# Screening crystals that contain palladium for a chosen mean nearest-neighbour distance

Which of 9 crystals that contain palladium has a mean nearest-neighbour distance of 1.97 Å, within 0.01 Å? We calculate the mean nearest-neighbour distance one candidate at a time with PET-OMat-S in UPET 0.3.1. The mean atomic mass of each candidate is already known:

```
candidate    structure  mean atomic mass (u)
Ag2PdSn         Pmn2_1                   110
Ni3Pd3Si2Ge         Pm                    69
Na4PdPtC4        P-3m1                    44
MnCoNiPd          Pmmm                    70
Co3Pd             R-3m                    71
PdSe         NiAs type                    93
Pd4S           P-42_1c                    92
PdS             P4_2/m                    69
MnFePd2         P4/mmm                    81
```

For crystals that contain palladium, those with a higher mean atomic mass mostly have a larger mean nearest-neighbour distance. We use this to choose the next candidate.

The first candidate is MnCoNiPd. Its mean nearest-neighbour distance comes out as 2.59 Å. Too high. Next is Na4PdPtC4, whose mean atomic mass is lower, at 44 u. The result is 1.97 Å. This is the crystal we wanted. We stop here.